One at a time, 11 crystals of three elements are calculated with PBE in CP2K until one has an effective electron mass of 0.229 mₑ, within 0.030 mₑ. The table lists the band gap of each candidate from earlier calculations.

```
candidate  structure  band gap (eV)
YAlN2           R-3m           0.71
Cd4SeS3           Pm           0.83
YGaN2             Cm           1.46
HgSO4         Pmn2_1           1.25
Rb2SnBr6       Fm-3m           1.04
ZrHf3O8         C2/c           4.40
RbLuS2          R-3m           2.29
NbGaO4          Cmmm           1.49
CaZn2O3         P3m1           1.12
LuTaO4          P2_1           3.31
Zn4SnS6           Cc           1.29
```

Earlier results for crystals of three elements show that those with a larger band gap mostly have a larger effective electron mass. This guides the choice.

First comes YGaN2, which gives 0.282 mₑ. This is more than the target, which points toward a smaller band gap. Zn4SnS6, with 1.29 eV, gives 0.247 mₑ. Being close enough to 0.229 mₑ, this crystal ends the search.